The question was which of 10 crystals that contain nitrogen has a formation energy of -1.640 eV/atom, within 0.080 eV/atom. I calculated the formation energy one candidate at a time with PBEsol in SIESTA 5.4.2.

For each candidate, the volume per atom is known from previous calculations:

| candidate | volume per atom (Å³) |
|---|---|
| Zr6HfTiN8 (P2/m) | 11.518 |
| Ge2SnN4 (P2_1/m) | 14.034 |
| GaN (P4_2/mnm) | 12.057 |
| Ti3CN2 (P-3m1) | 9.569 |
| AlN (wurtzite) | 10.533 |
| NbCrN2 (P3m1) | 11.497 |
| HfTaNb2N4 (P-6m2) | 10.709 |
| CdHg2C3N6 (C2/m) | 13.712 |
| YSc4AlN6 (P4mm) | 11.445 |
| CdSiN2 (R3m) | 12.236 |

For crystals that contain nitrogen, previous results suggest that the volume per atom and the formation energy mostly rise together. Candidates with a larger volume per atom should therefore have a higher formation energy, and I chose on that basis. NbCrN2 came first and gave -0.900 eV/atom. The value was above the target. Going to a smaller volume per atom meant AlN, at 10.533 Å³, which gave -1.639 eV/atom. Since this is within the tolerance, this crystal is the answer, found after two runs.